The aim was to find the pressure at which the mean nearest-neighbour distance of Mo (bcc) reached 2.6999 Å, within 0.0050 Å. This was determined by calculations with spline MEAM in LAMMPS 22 Jul 2025. Calculations could be carried out only at 0, 5, 10 and 20 GPa.

Starting at 0 GPa, the calculation returned 2.7431 Å. The value so far was too high. Since pressure usually brings the atoms closer together, the next run used 10 GPa, which gave 2.7095 Å. Since the previous step had not gone far enough, the next run went on to 20 GPa. It gave 2.6831 Å. The search ended without a matching setting. Between 10 GPa and 20 GPa, which were adjacent, the results bracketed 2.6999 Å without either lying within the tolerance. The nearest value, 2.7095 Å, belonged to 10 GPa. A straight line through both results crossed 2.6999 Å near 13.6 GPa.